The aim of this search is to find the share of Ta replaced by Nb at which the formation energy of Ta2O5 (Pbam) reaches −2.727 eV/atom, within 0.004 eV/atom. The question is answered with PBEsol calculations in GPAW 26.7.0. For this question, the available settings are 0, 25, 50, 75 and 100 %. Runs at any setting in between cannot be made.

As a starting point, a run at 0 % yields −2.749 eV/atom. The search began at one of the two extreme settings, and the value obtained there was too low. This leaves only the settings on a single side as options, and 50 % was run next. It gave −2.705 eV/atom. By a linear estimate from the two most recent runs, the target lies at about 25 %. The calculation at the nearest available setting, 25 %, gives −2.727 eV/atom. This is within the tolerance, and the search ends here after three runs.